### Which of the films that contain gold reaches the wanted surface energy?

We calculate the surface energy of 10 films that contain gold one by one with EAM in LAMMPS until one reaches 1.099 J/m² within 0.040 J/m².

The table shows the mean nearest-neighbour distance of every candidate, taken from earlier calculations.

| candidate | crystal structure | film | mean nearest-neighbour distance (Å) |
|---|---|---|---|
| Au5Pt(100) | C2/m | 14.2 Å | 2.81 |
| Ta8Au(001) | I4/mmm | 5.1 Å | 2.76 |
| Co3Au(111) | Cu3Au type | 8.4 Å | 2.55 |
| NiAu(10-10) | R-3m | 5.7 Å | 2.56 |
| Au3Pd(111) | Cu3Au type | 7.0 Å | 2.78 |
| AuPt3(111) | Cu3Au type | 6.9 Å | 2.71 |
| AgAu2(0001) | CdI2 type | 21.1 Å | 2.84 |
| Ag3Au2(0001) | R-3m | 11.8 Å | 2.85 |
| CoAu(110) | P4/mmm | 9.8 Å | 2.63 |
| AgAu6(001) | C2/m | 12.7 Å | 2.78 |

Among films that contain gold, a larger mean nearest-neighbour distance mostly goes with a lower surface energy, according to earlier results. The search uses this to pick candidates.

We start with Co3Au(111), which gives 1.590 J/m². The last value lies above the target, so the next candidate needs a larger mean nearest-neighbour distance. We choose CoAu(110) (2.63 Å), which gives 1.415 J/m². To bring the value down, we take AuPt3(111), a crystal with a larger mean nearest-neighbour distance of 2.71 Å. The result is 1.685 J/m². The result for AuPt3(111) moves away from the target, against the rule of thumb, so mean nearest-neighbour distance does not decide everything. We continue the search. We are above the target and move to a larger mean nearest-neighbour distance: AgAu2(0001), at 2.84 Å, yields 1.121 J/m². The search ends with AgAu2(0001), which gives 1.121 J/m² and meets the target.